This section determines, by MACE-MPA-0 calculations in MACE, the biaxial strain in the (001) plane that brings the mean nearest-neighbour distance of Si9Ge (I-4) to 2.364 Å with a tolerance of 0.001 Å. The set of permitted settings is limited to -2.4, -1.6, -0.8 and 0 %, and any run must use one of these.

The search begins at 0 %, where the value is 2.372 Å. It is known that stretching a crystal usually moves its atoms apart. With the present value too high, the search therefore moves to −1.6 %, which returns 2.360 Å.

The last two points, joined by a straight line, meet the target at around −1.07 %. Taking the nearest available setting, −0.8 %, the result is 2.366 Å. The target of 2.364 Å falls between the results for −1.6 % and −0.8 %, two neighbouring settings, and outside the tolerance of both. The search therefore closes with no setting found. The nearest result is 2.366 Å, from −0.8 %, and a straight-line estimate places the target at about −1.07 %.